The task is to find, among 12 crystals of space group I4/mmm, one with a minimum direct gap of 1.87 eV, give or take 0.10 eV. Candidates are calculated one by one with HSEsol in VASP 6.6.1. The crystal structures had already been relaxed with PBEsol before these calculations were made.

The mean atomic mass of each candidate is already known, and is listed below.

| candidate | mean atomic mass (u) |
|---|---|
| Lu2InN3 | 84.5 |
| TiPb2O4 | 75.2 |
| BaCu2S2 | 65.7 |
| SnPb4Te5 | 158.6 |
| Ca2ZnN2 | 34.7 |
| Pb5Te3S2 | 148.3 |
| Sc2SeO2 | 40.2 |
| Sc2InN3 | 41.1 |
| Bi2SeO2 | 105.8 |
| SnPb4Se5 | 134.2 |
| Ba4Zr2SnPbO12 | 62.5 |
| Li3ICl2 | 36.4 |

Previous results for crystals of space group I4/mmm suggest a useful rule: where the mean atomic mass is higher, the minimum direct gap is mostly smaller. The search makes use of this.

We start with Ba4Zr2SnPbO12, which gives 2.65 eV. Since the value is above the target, a crystal with a higher mean atomic mass comes next. Lu2InN3, whose mean atomic mass is 84.5 u, yields 1.83 eV. This is the crystal being sought, so the search ends here.